Using r2SCAN in the unnamed plane-wave code, we search for the biaxial strain in the (0001) plane that gives MnFeCo4Ni2 (P3m1) a maximum atomic spin moment of 2.799 μB, within 0.020 μB. Before these calculations, the structures were relaxed with a different method, PBEsol. The settings available for the runs were -1, 0, +1 and +2 %, and no others.

We start at 0 %, which gives 3.065 μB. The value is above the target. With only one run we cannot tell which direction helps, so we try -1 % as well, which gives 2.807 μB. That is close enough to the target of 2.799 μB, and the search stops after two runs.